## Crystals of space group P-3m1: screening by shear modulus

Candidates are 9 crystals of space group P-3m1. Want shear modulus at 35.55 GPa, within 3.00 GPa. SevenNet-0+D3(BJ) in SevenNet 0.13.0, one at a time.

Earlier calculations give the volume per atom of each candidate. They are listed below.

```
candidate	volume per atom (Å³)
Ba3ZrHf2O9	14.783
Ca2NCl	18.770
BaMgAg2P2O8	12.661
K3NaTe2O8	17.593
In2SeS	27.983
K3NaSe2O8	16.162
YScAl2O6	11.123
Ba3ZrPb2O9	15.829
K3NaS2O8	14.612
```

We pick using a trend seen before in crystals of space group P-3m1. Those with a larger volume per atom mostly have a lower shear modulus. The trend is not assumed beyond crystals of space group P-3m1. Started with K3NaTe2O8. Got 12.77 GPa. Under target, so smaller volume per atom next. Candidate K3NaS2O8, volume per atom 14.612 Å³. Result: 20.96 GPa. This is below the target, so a crystal with a smaller volume per atom is next: BaMgAg2P2O8, with 12.661 Å³. It gives 33.59 GPa. This is the crystal we were looking for. The search ends.